We determine the share of S replaced by Te at which Zn3Hg2Se2S3 (R3m) attains a density of 6.20 g/cm³ to within 0.02 g/cm³, using PET-OMat-S in UPET. Runs can be carried out only at 0, 33.3, 66.7, 83.3 and 100 %, with no intermediate settings.

The first run, at 83.3 %, gives 6.26 g/cm³. With the result above the target and only one point available, a run at 100 % tests the direction. It returns 6.30 g/cm³.

Drawing a straight line through the last two results points to about 58 %. The run at 66.7 %, closest to this, gives 6.19 g/cm³. No further adjustment is required, as this result meets the tolerance.